The aim is to find the thickness of a film with (0001) faces at which the electron affinity of CdSnO3 (R-3) reaches 3.953 eV, within 0.050 eV. This is determined by calculations with PBE in SIESTA 5.4.2. The structures used here had been relaxed previously with a separate method, PBEsol. Runs are restricted to the settings 5, 10, 15 and 20 Å.

At 10 Å, the first run yields 4.648 eV.

This value is too high, and a single run does not show which way to go. A second run is therefore made at 5 Å, giving 3.973 eV.

This result lies within the tolerance, and the search ended.